For SnO (P4/nmm), we search for the share of Sn replaced by Ge that brings the volume per atom to 14.623 Å³, within 0.200 Å³. Each run uses r2SCAN+rVV10 in the unnamed code. Only the settings 0, 25, 50, 75 and 100 % are available for a run, and the search stays within them.

At 25 %, the first calculation yields 16.324 Å³. This is too high, and a single run does not show which way to go. A second run at 50 % gives 15.349 Å³. Drawing a straight line through the last two results, we expect the target at about 69 %. The closest setting we can use is 75 %, which yields 14.580 Å³. This lies within the tolerance, so the search stops after three runs.